**The biaxial strain in the (001) plane at which Ga6SbAsP4 (Pm) reaches a set volume per atom**

This section looks for the biaxial strain in the (001) plane that gives Ga6SbAsP4 (Pm) a volume per atom of 21.89 Å³, within 0.06 Å³. All runs use MACE-MPA-0 in MACE 0.3.16. Calculations are available only at -3.6, -2.4, -1.2 and 0 %.

At 0 %, the first run gives 22.64 Å³. A result that is too high calls for a change of setting. The change is chosen because stretching a crystal usually gives it more volume. −2.4 % is taken next. It yields 21.88 Å³.

The target of 21.89 Å³ is reached within the tolerance. The search ends after two runs. The runs interpolate to about −2.37 % for a value of exactly 21.89 Å³.